Question: at which biaxial strain in the (110) plane does the density of NaI (rock salt) reach 3.74 g/cm³, within 0.01 g/cm³? I answer it with PBEsol calculations in VASP. I can only run the calculations at 0, +0.8, +1.6 and +2.4 %.

At 0 % the first run gives 3.81 g/cm³. The value so far is too high. Since stretching a crystal usually lowers its density, I moved to +0.8 %, which gives 3.77 g/cm³.

Drawing a straight line through the last two results, I expect the target near +1.40 %. I run the closest setting, +1.6 %, and get 3.74 g/cm³. That is inside the tolerance, and I need no further runs.